### Crystals that contain indium: screening by band gap

Search among 10 crystals that contain indium for a band gap of 1.48 eV, tolerance 0.09 eV. Each candidate run separately with PBEsol in FLEUR MaX-R8.1. Note on geometry. Relaxed earlier with PBE, a different method. Candidates and their mean atomic mass, known in advance:

| candidate | mean atomic mass (u) |
|---|---|
| Al3InSb2As2 (Cmm2) | 74 |
| Al3InO6 (R3) | 29 |
| Cs2InCuBr6 (Fm-3m) | 92 |
| InAu (P4/mmm) | 156 |
| InSb (zinc blende) | 118 |
| Al3InN4 (Pm) | 31 |
| AlInO3 (R3c) | 38 |
| LiInSnSb2 (P-4m2) | 97 |
| ZnIn2SiO6 (R-3) | 42 |
| ScAl6InN8 (R-3m) | 27 |

For crystals that contain indium, a higher mean atomic mass mostly goes with a smaller band gap. That is from earlier results. We use it to pick the next candidate.

1. Started with InSb. Got 0.00 eV.
2. This is below the target, so a crystal with a lower mean atomic mass is next: ZnIn2SiO6, with 42 u. It gives 1.51 eV.

ZnIn2SiO6: 1.51 eV. On target. Finished.